The biaxial strain in the (0001) plane at which GaAlSb2 (R3m) reaches a target in-plane stress

I looked for the biaxial strain in the (0001) plane at which the in-plane stress of GaAlSb2 (R3m) reaches -2.903 GPa, within 0.300 GPa, by calculating it with PBEsol in VASP. Only -2.4, -1.2, +1.2 and +2.4 % can be used as settings.

A first run at +1.2 % results in 1.321 GPa.

The value so far is too high. Since more stretching needs more tensile stress, I moved to -1.2 %, which gave -1.458 GPa.

Drawing a straight line through the two most recent results puts the target at roughly -2.4 %. The nearest setting I can use is -2.4 %. It gives -3.036 GPa.

That is close enough to the target of -2.903 GPa, and no further runs were needed.

All runs discussed above are listed in the table that follows, from first to last.

| strain (%) | in-plane stress (GPa) |
|---|---|
| 1.2 | 1.321 |
| -1.2 | -1.458 |
| -2.4 | -3.036 |